Target transverse strain of CaGa2S4 (Cccm): determination of the strain along [100] under uniaxial stress

Target: a transverse strain of −0.18 % for CaGa2S4 (Cccm), within 0.03 %, set by strain along [100] under uniaxial stress. Runs use PBEsol in VASP 6.6.1. Settings other than -1.5, -0.75, +0.75 and +1.5 % are not available.

A first run at −1.5 % yields 0.35 %. With the value too high and given that a crystal that is stretched in one direction usually shrinks across it, the next run uses −0.75 %. It gives 0.17 %. The last two runs, joined by a straight line, reach the target at about +0.71 %. The run at +0.75 %, the nearest setting, yields −0.18 %. The result is within the tolerance, so the search stops here, after three runs.